Searching over the pressure to reach a target band gap for CO2 (rutile)

In this example we wanted to know at which pressure the band gap of CO2 (rutile) reached 9.723 eV, within 0.040 eV. We answered this with mTASK calculations in VASP 6.6.1. As a first step, done beforehand, the crystal structures had been relaxed with r2SCAN+rVV10. We could only run calculations at 0, 1, 2 and 4 GPa, so we limited the search to these settings.

As a starting point we chose 2 GPa. The result was 9.299 eV.

The value was below the target, but a single run did not show the direction to move in. We tried 0 GPa next and got 9.737 eV.

The run at 0 GPa gave 9.737 eV, which met the target. In total we made two runs.